At what biaxial strain in the (0001) plane does the density of Hf2Se3S (P-3m1) reach 7.36 g/cm³, within 0.02 g/cm³? This is determined by calculations with PBE+D3(BJ) in VASP. The available settings are limited to -2, -1, 0, +1 and +2 %, and no runs can be made at other values.

Starting at +1 %, the result is 7.25 g/cm³.

It is known that stretching a crystal usually lowers its density. With the current value too low, this points to 0 % as the next setting, which gives 7.36 g/cm³. Since this is within the tolerance, the search is closed, having taken two runs in total.